We want to find which of 10 crystals that contain silicon has a density of 7.9 g/cm³, within 0.4 g/cm³. We calculate the density for one candidate at a time with MACE-MPA-0 in MACE. We already know the mean atomic mass of all candidates, as the following table shows.

| candidate | structure | mean atomic mass (u) |
|---|---|---|
| PtIrSiGe | Pmn2_1 | 122.00 |
| W2SiC | Pmm2 | 101.94 |
| CdSiSeC | P3m1 | 57.87 |
| SiO2 | P2_13 | 20.03 |
| NbPtSiP | P4/nmm | 86.76 |
| ZrSi6Ge3C4 | R3m | 37.55 |
| GdAg3Si2 | P6/mmm | 89.50 |
| HfNbSi2Ge2 | C2 | 78.80 |
| Si2SnO6 | C2/c | 30.10 |
| Si9C | Imm2 | 26.48 |

Earlier results show a trend for crystals that contain silicon. When their mean atomic mass is higher, their density is mostly higher as well, so I let this guide the choice.

We start with Si9C, whose density comes out at 2.4 g/cm³. This is below the target, so we pick a crystal with a higher mean atomic mass next: HfNbSi2Ge2, with a mean atomic mass of 78.80 u. It gives 8.1 g/cm³. The result falls within the tolerance, so this is the crystal the search is after.